At what biaxial strain in the (0001) plane does the volume per atom of GeSn2Te3 (P-3m1) come to 29.040 Å³, within 0.050 Å³? The runs below, done with PBEsol in GPAW, answer this. I should say that runs are possible at -2, -1, 0, +1 and +2 % and at nothing in between.

The first run, at +2 %, gave 29.478 Å³. The value so far is too high. Since stretching a crystal usually gives it more volume, the next setting belongs on the side that corrects this, so I tried +1 %, which gives 29.341 Å³. A straight line through the last two runs reaches the target at about −1.2 %. The nearest setting available is −1 %, which gave 28.749 Å³. Going by a straight line through the last two points, the target should be reached near 0.0 %. The nearest available setting, 0 %, gave 29.057 Å³. This result is close enough to 29.040 Å³, so no further runs are needed. The search took four runs in total.